For BaF2 (fluorite), the pressure giving a linear thermal expansion coefficient at 300 K of 9.31 ×10⁻⁶/K, to within 0.50 ×10⁻⁶/K, was sought through a series of calculations with PBEsol in VASP. The available settings were limited to 0, 4, 8 and 12 GPa, and no runs were made at other values.

The run at 12 GPa came first and gave 7.28 ×10⁻⁶/K. At the outermost setting, the first run had returned a value below the target. The search continued on the one remaining side with 4 GPa, which gave 12.51 ×10⁻⁶/K.

From the last two runs, a linear estimate placed the target at roughly 8.9 GPa. The nearest setting available was 8 GPa, which gave 9.34 ×10⁻⁶/K. The target of 9.31 ×10⁻⁶/K was thereby met within the tolerance, and the search ended after three runs.